The question addressed was which of 14 crystals with the cubic perovskite structure would have a Debye temperature of 299.0 K with a tolerance of 10.0 K. Calculations with PET-OMat-S in UPET were performed on one candidate at a time. Values of the mean nearest-neighbour distance for each candidate were available from earlier calculations and are listed in the following table.

```
candidate  mean nearest-neighbour distance (Å)
KNiF3                                    2.203
TlGeI3                                   3.207
TlBiO3                                   2.340
YTiO3                                    2.109
KCdF3                                    2.420
SrHfO3                                   2.241
NaTaO3                                   2.155
KSnF3                                    2.559
CsPbBr3                                  3.252
KBiO3                                    2.323
YVO3                                     2.106
BaPbO3                                   2.356
CsPbI3                                   3.462
CsPbCl3                                  3.105
```

Earlier work on crystals with the cubic perovskite structure had shown a general tendency for a larger mean nearest-neighbour distance to accompany a lower Debye temperature, and the search followed this tendency.

1. Starting with CsPbBr3, the calculation gave 126.8 K.
2. To raise the result, a candidate with a smaller mean nearest-neighbour distance was selected, namely KSnF3 (2.559 Å). It gave 248.5 K.
3. A linear estimate based on the last two results gave a mean nearest-neighbour distance of about 2.271 Å. The candidate SrHfO3, with 2.241 Å, was closest and resulted in 497.9 K.
4. A straight line through the last two results put the target at a mean nearest-neighbour distance of about 2.495 Å. Of the candidates left, KCdF3 came nearest, at 2.420 Å, and it gave 297.4 K.

This crystal satisfied the requirement of 299.0 K, and the search closed after four runs.